Finding a wanted minimum direct gap among crystals of space group P-42m

The task is to find which of 9 crystals of space group P-42m has a minimum direct gap of 3.4 eV, within 0.1 eV. The minimum direct gap is calculated for one candidate at a time, with LDA in CP2K.

The volume per atom of every candidate is known from earlier calculations. It is listed below.

| candidate | volume per atom (Å³) |
|---|---|
| Mg4Te2SeS | 28.322 |
| Ga5CuSe8 | 22.710 |
| Al2InBN4 | 10.006 |
| AlGaB2As4 | 17.469 |
| Ga4SbAsP2 | 22.210 |
| AlGaB2N4 | 8.034 |
| Si5Sn2Pb | 24.498 |
| YAl2GaN4 | 12.102 |
| Cd4Te2SeS | 29.563 |

Earlier results for crystals of space group P-42m show a trend. Those with a larger volume per atom mostly have a smaller minimum direct gap. This guides the choice. The rule applies only to crystals of space group P-42m.

A first calculation for Si5Sn2Pb gives 0.2 eV.

This lies below the target. The search moves to a smaller volume per atom. The candidate is Al2InBN4 (10.006 Å³), and it gives 2.3 eV.

Too low. The next pick is AlGaB2N4, whose volume per atom is smaller, at 8.034 Å³. The result is 3.4 eV.

It matches the target of 3.4 eV. The search stops after three runs.